This page records a search for the pressure that brings the product of resistivity and mean free path of Ta (bcc) to 3.95 ×10⁻¹⁶ Ω m² (tolerance 0.02 ×10⁻¹⁶ Ω m²), using PBE in GPAW. Runs are possible at 0, 5, 10 and 20 GPa and at no other settings.

The first run, at 0 GPa, gives 4.29 ×10⁻¹⁶ Ω m². The next run uses 5 GPa and gives 4.18 ×10⁻¹⁶ Ω m². I chose it because the first run, made at the extreme setting, gave a result that was too high, so only settings on one side were left. The linear estimate from the last two points is about 15.5 GPa. I ran the closest available setting, 20 GPa, and got 3.95 ×10⁻¹⁶ Ω m². This lies within the tolerance, which ends the search after three runs.